Target density of Si5Ge2C3 (R3m): determination of the biaxial strain in the (0001) plane

At which biaxial strain in the (0001) plane does the density of Si5Ge2C3 (R3m) reach 3.713 g/cm³, within 0.008 g/cm³? Calculations with PET-OMAD-S in UPET answer this. Runs can be performed at 0, +1, +2 and +3 % and at no other setting.

The search begins at 0 %, giving 3.868 g/cm³. So far the value is too high, and stretching a crystal usually lowers its density. This points to +2 %, which gives 3.770 g/cm³.

A linear estimate from the last two runs puts the target near +3.2 %. The closest setting available is +3 %, which gives 3.715 g/cm³. This meets the target within the tolerance, and no further runs are needed.